For VMnB4 (Pmmm), the biaxial strain in the (100) plane is varied until the volume per atom equals 7.75 Å³ within 0.03 Å³. Each run uses PBE in GPAW 26.7.0. Runs are possible only at the following settings: -2.4, -1.2, 0, +1.2 and +2.4 %.

Starting point: -2.4 %, with a result of 7.45 Å³. -1.2 % is chosen next because the value so far is too low and stretching a crystal usually gives it more volume. It gives 7.60 Å³. A straight line through the last two runs reaches the target at about 0.0 %. The nearest available setting is 0 %, which gives 7.75 Å³. That lies within the tolerance, so no further run is needed. Total: three runs.